### Finding the strain along [001] under uniaxial stress at which W3MoO12 (P4) reaches a given volume per atom

Here it is shown how the strain along [001] under uniaxial stress can be found at which the volume per atom of W3MoO12 (P4) equals 13.906 Å³ to within 0.010 Å³. Each run is a calculation with PBE in VASP. For this question, the settings at which runs can be carried out are -3, -2, -1 and 0 %, and no others.

First, the calculation is run at −1 %, giving 14.084 Å³. A value that is too high has been obtained. As stretching a crystal usually gives it more volume, the next run is made at −3 %. This run yields 13.905 Å³. The difference from the target, 13.906 Å³, is now within the tolerance, so the search can be ended.